Which of 13 crystals of space group P2/m has a volume per atom of 12.14 Å³, within 0.70 Å³? Volume per atom is calculated for one candidate at a time with PET-OMAD-S in UPET. Mean atomic mass is already known for each candidate:

| candidate | mean atomic mass (u) |
|---|---|
| Y6ScGaN8 | 48 |
| Hf4Si3Ge | 109 |
| Zr4Si3Ge | 65 |
| YAl2InN4 | 39 |
| PtSnS4 | 74 |
| Ti4Si3Ge | 44 |
| Pb8Se5S3 | 134 |
| Al2CuAu | 79 |
| SiGeSn2 | 85 |
| BaCaMg4As4 | 57 |
| NbWMo2 | 117 |
| TiTaC2 | 63 |
| CoIr2RuSi8 | 64 |

In earlier results for crystals of space group P2/m, mean atomic mass and volume per atom mostly rise together: a higher mean atomic mass means a larger volume per atom. This informs which candidate is tried.

Pb8Se5S3 is calculated first. Result: 27.43 Å³. The result exceeds the target. The next choice, BaCaMg4As4, has a lower mean atomic mass of 57 u and gives 24.81 Å³. Too high. Next candidate with a lower mean atomic mass: YAl2InN4 (39 u), result 10.80 Å³. Linear estimate from the last two results: mean atomic mass ≈ 41 u. Nearest remaining candidate: Ti4Si3Ge (44 u), result 14.46 Å³. The search ended without a match. Based on the results so far and the rule that guided the search, the wanted crystal should have a mean atomic mass between 39 u and 44 u. None of the untried candidates lies in that range. The closest result was that of YAl2InN4, at 10.80 Å³.